We ask which of 14 crystals that contain zinc has a formation energy of -0.8085 eV/atom, within 0.0200 eV/atom. The formation energy is calculated with optPBE-vdW in VASP 6.6.1, one candidate at a time.

As a starting point, the following table gives the mean nearest-neighbour distance of each candidate, taken from earlier calculations.

| candidate | structure | mean nearest-neighbour distance (Å) |
|---|---|---|
| ZnInPTe | R3m | 2.51 |
| Zn4AlGaAg2Se8 | Amm2 | 2.49 |
| Zn3Be2Se4S | I-4m2 | 2.35 |
| ZnCd5Se6 | C2 | 2.66 |
| ZnCuAgSiSe4 | I-4 | 2.42 |
| ZnCdTe2 | P3m1 | 2.74 |
| ZnAlSbSe | R3m | 2.55 |
| ZnBeTe2 | P3m1 | 2.53 |
| Zn2AlAgTe4 | I-42m | 2.69 |
| ZnAlSeN | R3m | 2.12 |
| ZnAgAuGeTe4 | P2 | 2.71 |
| Zn2SiSnSb4 | I-4 | 2.69 |
| ZnCu2GeTe4 | I-4 | 2.62 |
| ZnAg2GeTe4 | I-4 | 2.71 |

Earlier results for crystals that contain zinc show that those with a larger mean nearest-neighbour distance mostly have a higher formation energy. This trend guides the choice among the candidates.

We begin with Zn2AlAgTe4, for which the calculation gives -0.4164 eV/atom. As the value is too high, the next candidate should have a smaller mean nearest-neighbour distance. For Zn3Be2Se4S, with 2.35 Å, the calculation gives -0.7966 eV/atom. This crystal is therefore the one being looked for, and the search stops.